# Screening crystals of space group R3m that contain arsenic by density

Among 10 crystals of space group R3m that contain arsenic, we want one whose density is 4.695 g/cm³, within 0.080 g/cm³. The density comes from PBEsol calculations in VASP, one crystal at a time.

The table below lists the known mean atomic mass of each candidate.

| candidate | mean atomic mass (u) |
|---|---|
| Al2In3As3P2 | 68.5 |
| In3B2As5 | 74.1 |
| KLaAsCl | 72.1 |
| Al2SbAs | 62.7 |
| B4As2PN | 29.8 |
| Al3Ga2Sb4As | 78.2 |
| In5As4N | 88.8 |
| AlGa4As4P | 63.7 |
| Al7As3P4 | 38.4 |
| Sc4ZnAs4S | 57.7 |

Earlier results for crystals of space group R3m that contain arsenic show a pattern. Those with a higher mean atomic mass mostly have a higher density. This guides our choice. The search begins with Al2In3As3P2, which gives 4.566 g/cm³. This falls short. We try KLaAsCl, with a higher mean atomic mass of 72.1 u. It gives 3.849 g/cm³. The rule of thumb fails for KLaAsCl. Its result moved away from the target. So the mean atomic mass alone does not decide it. We go on. Since the value is too low, we try In5As4N, which has a higher mean atomic mass of 88.8 u. Result: 5.777 g/cm³. From the last two points, a straight line suggests a mean atomic mass near 79.4 u. We take Al3Ga2Sb4As, which has 78.2 u. The result is 4.685 g/cm³. This matches the target of 4.695 g/cm³. The search ends here.